## Which value of the pressure gives LaAlO3 (R-3c) the wanted basal-plane lattice thermal conductivity at 300 K

This section finds the pressure that gives LaAlO3 (R-3c) a basal-plane lattice thermal conductivity at 300 K of 14.65 W/(m K), within 0.20 W/(m K). All runs used PET-MAD-S 1.6 as implemented in UPET 0.3.1. Only 0, 2, 4 and 8 GPa are available as settings for the runs.

Starting at 4 GPa, we obtain 12.26 W/(m K). Since the result is too low, we tried 0 GPa to see the trend. It gives 10.15 W/(m K).

The linear estimate is 8.5 GPa. The nearest setting we can use is 8 GPa. It gives 14.67 W/(m K). This meets the target within the tolerance. The search required three runs.